### Selecting from crystals that contain aluminium by effective hole mass

Aim: among 9 crystals that contain aluminium, find one with an effective hole mass of 0.335 mₑ, within 0.040 mₑ. Candidates are calculated one by one with PBEsol in FLEUR. Geometries come from an earlier relaxation with PBE.

Candidates and their band gap from prior calculations:

| candidate | structure | band gap (eV) |
|---|---|---|
| AlGaInP3 | Imm2 | 1.3 |
| Y2AlGaO6 | R-3 | 4.6 |
| Al3InN4 | Pm | 2.0 |
| Al3InAs4 | P-43m | 1.1 |
| AlGaAg2Se4 | I-4 | 0.5 |
| LuYAl2O6 | P-3m1 | 3.4 |
| La2CrAlO6 | R-3 | 1.7 |
| Sc2AlInN4 | Pmmm | 0.8 |
| YAl4N5 | I4/m | 2.4 |

Among crystals that contain aluminium, those with a larger band gap have mostly had a larger effective hole mass in earlier results. The choice follows this trend.

1. First candidate: YAl4N5, with an effective hole mass of 0.448 mₑ.
2. Since the value is above the target, La2CrAlO6 follows, with its smaller band gap of 1.7 eV. It gives 2.681 mₑ.
3. La2CrAlO6 does not follow the rule of thumb: its result is further from the target. Other factors besides the band gap play a part. A smaller band gap should lower the result. Candidate AlGaAg2Se4 (0.5 eV) gives 0.203 mₑ.
4. The last two results, joined by a straight line, place the target near a band gap of 0.6 eV. Of the remaining candidates, Sc2AlInN4 (0.8 eV) is closest. Result 0.329 mₑ.

This crystal meets the target within tolerance, found after four runs. End of search.